**Finding the biaxial strain in the (0001) plane that gives ScAlN2 (P-3m1) its wanted minimum direct gap**

This search targets a minimum direct gap of 1.32 eV, within 0.01 eV, for ScAlN2 (P-3m1). The variable is the biaxial strain in the (0001) plane, and LDA calculations in FLEUR supply each value. We take the geometries from an earlier relaxation with PBEsol. Runs are available at -0.75, 0, +0.75 and +1.5 % and at no other settings.

The first run, at -0.75 %, gives 1.18 eV. The initial run, at the extreme setting, undershoots. Since nothing lies further out, the search continues inward with +0.75 %, which returns 1.32 eV. With this result inside the tolerance, the search concludes.